Matching a target band gap within crystals that contain arsenic

Which of 10 crystals that contain arsenic has a band gap of 0.86 eV, within 0.04 eV? The band gap is calculated with r2SCAN+D3(BJ) in GPAW, one candidate at a time. Structural relaxation preceded the calculations and was done with PBE. The mean atomic mass of each candidate is known beforehand. The values are:

\begin{tabular}{lr}
\hline
candidate & mean atomic mass (u) \\
\hline
Ga6BiSbAs4 (P-4m2) & 87 \\
AlGa2As2N (Imm2) & 55 \\
In4Sb3As (P-43m) & 112 \\
Ga4In4As3P5 (Cm) & 70 \\
AlInSbAs (Pmn2\_1) & 85 \\
AlGa5As6 (C222) & 69 \\
Al4As3P (Pmm2) & 45 \\
Al2In2SbAs2P (Pm) & 73 \\
Al3SbAs2 (P3m1) & 59 \\
AlBSbAs (R3m) & 59 \\
\hline
\end{tabular}

For crystals that contain arsenic, earlier results suggest that a higher mean atomic mass usually comes with a smaller band gap, so the choice follows that trend.

1. The first candidate is Al4As3P. Its band gap comes out as 1.69 eV.
2. Since the value exceeds the target, we turn to a crystal with a higher mean atomic mass, Al2In2SbAs2P (73 u). Its result is 0.73 eV.
3. A linear estimate places the target near a mean atomic mass of 69 u. The next candidate is AlGa5As6 (69 u), the closest of those remaining, with a result of 0.86 eV.

The search ends here after three runs: this crystal meets the target.